Finding the thickness of a film with (001) faces for a target mean nearest-neighbour distance in RhGe (P2_13)

Target: a mean nearest-neighbour distance of 2.4814 Å ± 0.0010 Å for RhGe (P2_13), by adjusting the thickness of a film with (001) faces. Calculations: PBEsol, the unnamed code. The calculations can be run at 4.8, 7.3, 9.7 and 12.1 Å and at no other settings.

We start at 4.8 Å and obtain 2.4622 Å. Since the first run already sat at the end of the range and fell short of the target, only settings on one side are left. Next is 7.3 Å: 2.4733 Å. Not far enough yet. Going further, to 9.7 Å, gives 2.4759 Å. This moves toward the target without reaching it. Going on to 12.1 Å gives 2.4816 Å. This meets the target of 2.4814 Å within tolerance, and the search ends after four runs in total.